We have been determining, by calculation with G0W0@PBE in VASP, which biaxial strain in the (001) plane gives PbTe (rock salt) a minimum direct gap of 0.85 eV to within 0.01 eV. The structures used here were relaxed beforehand with PBEsol. Our runs are restricted to -3, -1.5, 0, +1.5 and +3 %, which means any answer must come from among these points.

We began at -1.5 % and obtained 0.98 eV.

That was higher than wanted, but one run could not show which way to go, so we probed at -3 % as well and found 0.85 eV. That is close enough to the target of 0.85 eV, and no further runs were needed.